Density screening across crystals of three elements

Calculations with SCAN in VASP, done one candidate at a time, were used to find which of 12 crystals of three elements has a density of 7.491 g/cm³, within 0.200 g/cm³. The table lists the candidates and their mean atomic mass, which is known in advance.

| candidate | structure | mean atomic mass (u) |
|---|---|---|
| RhAgO2 | R-3m | 60.69 |
| Ti4SeC | I-4m2 | 47.07 |
| SiH2Se | P4/mmm | 27.27 |
| BaTiO3 | Amm2 | 46.64 |
| ZrTaSi2 | R-3m | 82.09 |
| TaMoO4 | P2_1/c | 56.82 |
| Fe2Ni9Pt | P4/mmm | 69.58 |
| Ta4Ge3C | P-43m | 119.21 |
| K2PtC2 | P-3m1 | 59.46 |
| ScCd3C | Pm-3m | 78.84 |
| ScAuSn | half-Heusler | 120.21 |
| ZrInNi2 | P6_3/mmc | 80.86 |

The choice is guided by earlier results for crystals of three elements, where a higher mean atomic mass mostly came with a higher density.

I started with ScCd3C. Result: 6.666 g/cm³.

The result is too low. ZrTaSi2, whose mean atomic mass is 82.09 u and so higher, gives 7.582 g/cm³.

Within tolerance: ZrTaSi2 gives 7.582 g/cm³. Total: two runs.